## Search over biaxial strain in the (001) plane for a target mean nearest-neighbour distance of PbZrO3 (P4mm)

Wanted is the biaxial strain in the (001) plane at which the mean nearest-neighbour distance of PbZrO3 (P4mm) comes to 2.1266 Å, give or take 0.0010 Å. The answer comes from calculations with PBE in VASP. The available settings are limited to -2.25, -1.5, -0.75 and 0 %.

At 0 %, the first calculation gives 2.1499 Å.

So far the value is too high. It is known that stretching a crystal usually moves its atoms apart. This points to −0.75 % as the next setting. The result is 2.1425 Å.

The linear estimate from the last two runs is about −2.36 %. The next run uses the nearest available setting, −2.25 %, and gives 2.1271 Å.

This is within the tolerance of the target. The search ends with three runs in total.